To find where the in-plane stress of Si3Sn (P3m1) comes to 1.4 GPa, within 0.3 GPa, we vary the biaxial strain in the (0001) plane and calculate each setting with r2SCAN in VASP. We can compute the crystal only at -1.6, -0.8, +0.8 and +1.6 %.

A first calculation at -1.6 % yields -3.1 GPa. So far the result is too low, and physics points the way: more stretching needs more tensile stress. The search therefore tries +0.8 % and obtains 1.4 GPa. That is within the tolerance, so the search stops here.